Using PBEsol in GPAW, we calculate the mean nearest-neighbour distance of 12 crystals of space group Cmmm one by one until a value of 2.069 Å, within 0.040 Å, is found. The table below lists the known mean atomic mass of every candidate.

```
candidate    mean atomic mass (u)
SiGeSn2O8                   38.84
Al3Ni5                      46.80
ZrGeO4                      37.98
MgZnH2F2                    21.62
YNiPt4                     154.65
Re2MoO9                     51.03
HfSn2Pb3O9                  78.77
V4C3                        34.26
Al3Sn                       49.91
HfTa3                      180.33
HfNbO4                      55.90
CdSn2Pb3Te6                144.75
```

In crystals of space group Cmmm, as earlier results show, those with a higher mean atomic mass mostly also have a larger mean nearest-neighbour distance. The search is directed accordingly.

The search begins with HfTa3. Its mean nearest-neighbour distance is 2.823 Å. The result lies above the target. Moving to a lower mean atomic mass, we calculate HfSn2Pb3O9 (mean atomic mass 78.77 u) and find 2.168 Å. A straight line through the last two results puts the target at a mean atomic mass of about 63.42 u. Of the crystals left, HfNbO4 comes nearest, with 55.90 u, and gives 2.044 Å. This crystal matches the target of 2.069 Å within the tolerance and is the one that was looked for.